Search over share of Sn replaced by Ti for the density of SnO2 (rutile)

Target: density of 5.8 g/cm³ for SnO2 (rutile), within 0.1 g/cm³. Setting to vary: share of Sn replaced by Ti. Calculations with HSE06 in the unnamed code. Settings are limited to 0, 25, 50, 75 and 100 %. Other values cannot be run.

At 100 % the value is 4.3 g/cm³.

The first run used the setting at one end of the range. Its value was too low. Only settings on one side are left, so 50 % is next. It gives 5.7 g/cm³.

This is within the tolerance of the target. The search ends.